**Screening crystals that contain aluminium for a target density**

Here we search for a density of 4.98 g/cm³, within 0.20 g/cm³, among 10 crystals that contain aluminium. Candidates are calculated one at a time with PET-OMat-S in UPET.

The table below lists the mean atomic mass of each candidate, which is already known.

```json
[
  {"candidate": "HfAlWC", "structure": "P-6m2", "mean atomic mass (u)": 100.33},
  {"candidate": "AlCo3Cu", "structure": "P2/m", "mean atomic mass (u)": 53.47},
  {"candidate": "YAlAsP", "structure": "R3m", "mean atomic mass (u)": 55.45},
  {"candidate": "AlGa6Sb3As4", "structure": "R3m", "mean atomic mass (u)": 79.31},
  {"candidate": "Al2CO", "structure": "I-42d", "mean atomic mass (u)": 20.49},
  {"candidate": "Sc2AlRu", "structure": "P4/mmm", "mean atomic mass (u)": 54.49},
  {"candidate": "Al2GaP3", "structure": "I-4m2", "mean atomic mass (u)": 36.10},
  {"candidate": "Sc3AlN4", "structure": "Imm2", "mean atomic mass (u)": 27.23},
  {"candidate": "Al4Sb2AsP", "structure": "P-42m", "mean atomic mass (u)": 57.17},
  {"candidate": "CaYAl8", "structure": "Cmmm", "mean atomic mass (u)": 34.48}
]
```

Among crystals that contain aluminium, earlier results show the density mostly rising with the mean atomic mass: a higher mean atomic mass usually means a higher density. This guides the search.

Starting with Al2CO, we get a density of 2.98 g/cm³. That is too low, so the next candidate should have a higher mean atomic mass: Al2GaP3, with 36.10 u. It gives 2.87 g/cm³. Al2GaP3 does not follow the rule of thumb and moves us away from the target. The mean atomic mass is only a rough guide, so we carry on. Since we are below the target, we move to a higher mean atomic mass and try Sc2AlRu, with a mean atomic mass of 54.49 u. This gives 5.07 g/cm³. This is within the tolerance, so this crystal is the one we were looking for.